We determine the biaxial strain in its plane for which the density of states near the Fermi level of ReW2MoO8 (single layer) equals 0.360 states/eV per atom within 0.009 states/eV per atom, and we do so by running PBEsol calculations in VASP. The calculations are possible at -0.75, 0, +0.75 and +1.5 % and at no other setting.

The search starts at 0 %, where the result is 0.338 states/eV per atom.

The value lies below the target. Since a single run does not tell us the direction, we try +1.5 % next and obtain 0.241 states/eV per atom.

We are moving away from the target, so the next run uses −0.75 %, on the other side, and gives 0.383 states/eV per atom.

The search ends here without a setting that works. Between −0.75 % and 0 % the result crosses 0.360 states/eV per atom, but both values fall outside the tolerance. Of the two, 0 % comes closest with 0.338 states/eV per atom. A straight line between them hits the target at roughly −0.37 %.